## Which of the crystals of the CdI2 type meets a Fermi velocity target

Aim: among 13 crystals of the CdI2 type, find one with a Fermi velocity of 13.86 ×10⁵ m/s, within 0.40 ×10⁵ m/s. Candidates are calculated one by one with r2SCAN in GPAW.

Earlier calculations give the following mean nearest-neighbour distance for the candidates.

```
candidate  mean nearest-neighbour distance (Å)
Mg2Pb                                    3.172
GaSi2                                    2.717
W2C                                      2.120
Fe2Ni                                    2.508
Al2Pb                                    2.920
PdTe2                                    2.717
Al2Co                                    2.458
AgAu2                                    2.905
Co2Ni                                    2.462
GaIn2                                    3.131
CoNi2                                    2.459
NiRu2                                    2.603
WMo2                                     2.735
```

Guide for the search: in crystals of the CdI2 type, earlier results pair a larger mean nearest-neighbour distance mostly with a higher Fermi velocity.

Starting with WMo2, the Fermi velocity comes out as 7.92 ×10⁵ m/s. A larger mean nearest-neighbour distance should raise the result. Candidate GaIn2 (3.131 Å) gives 13.91 ×10⁵ m/s. The target was 13.86 ×10⁵ m/s, and this crystal meets it. Search stopped after two runs.